So here's the problem: of 13 crystals that contain indium, which one has a shear modulus of 46.7 GPa, to within 2.0 GPa? We'll compute the shear modulus one candidate at a time, with SevenNet-0 in SevenNet.

So before starting, here is the formation energy of each candidate, as found in earlier calculations.

| candidate | structure | formation energy (eV/atom) |
|---|---|---|
| Ga3InSb2P2 | Cm | -0.203 |
| In4Ni5Cu2Ag2Pd3 | Cm | -0.122 |
| Zn3In2GeO8 | Cm | -1.560 |
| ScAlInN3 | P3m1 | -0.862 |
| In2CuAg4Pd | Pmm2 | -0.113 |
| AlGa3In2Sb6 | P3m1 | -0.128 |
| In6Co2CuAu3 | P2/m | -0.026 |
| GaInSn2O6 | R3 | -1.487 |
| Y3InP3N | P4/mmm | -1.036 |
| ScGa2InN4 | P-42m | -0.607 |
| Sc4InN5 | R-3m | -1.514 |
| La6InHgC2 | P4/mmm | -0.362 |
| GaIn4AsP4 | R3m | -0.236 |

We can lean on what is known for crystals that contain indium. There, those with a higher formation energy have mostly shown a lower shear modulus, and this guides the choice.

For the first run we take Y3InP3N and get 42.1 GPa.

Too low. We go to a lower formation energy and take GaInSn2O6, whose formation energy is -1.487 eV/atom. That gives 45.4 GPa.

This result falls within the tolerance, which makes this crystal the one being looked for.